## Finding the strain along [001] under uniaxial stress that gives WMoTe4 (Pmmn) its target transverse strain

This memo tracks a search: for WMoTe4 (Pmmn), what strain along [001] under uniaxial stress brings the transverse strain to -0.184 % within 0.030 %? Each run uses rVV10 in the unnamed code. For this study, runs are limited to -1.5, -0.75, +0.75 and +1.5 %, with nothing in between.

First up is -1.5 %, giving 0.314 %. So far the result is too high. We know that a crystal that is stretched in one direction usually shrinks across it, so that points to -0.75 % as the next setting. It gives 0.156 %. From the last two runs, a linear estimate lands at about +0.86 %. The closest setting we can use is +0.75 %. Result: -0.165 %. That result is within the tolerance, which wraps up the search after three runs.